A search among crystals that contain tungsten for a given minimum direct gap

The question here is which of 8 crystals that contain tungsten has a minimum direct gap of 2.042 eV, within 0.020 eV, where the minimum direct gap is calculated with HSE06 in the unnamed plane-wave code one candidate at a time. Before these calculations, all structures were relaxed with PBE+D3(BJ).

For guidance, the table below gives the known mean atomic mass of each candidate.

| candidate | structure | mean atomic mass (u) |
|---|---|---|
| WMoSe3S | Cm | 91.46 |
| WTeS | Cm | 114.50 |
| WMoTe4 | P-6m2 | 131.70 |
| WMoSe2S2 | Pm | 83.64 |
| WSeS | P-6m2 | 98.29 |
| WMoSe4 | P-6m2 | 99.28 |
| WMoO4 | P-6m2 | 57.30 |
| W2Te3Se | P-3m1 | 138.24 |

To pick candidates, we rely on what earlier results for crystals that contain tungsten show: those with a higher mean atomic mass mostly have a smaller minimum direct gap. The first candidate is WSeS, and its minimum direct gap comes out as 1.430 eV. Below target. The next choice is WMoO4, with a lower mean atomic mass of 57.30 u. Its result is 2.030 eV. With this result the search is complete, as this crystal is the one we set out to find.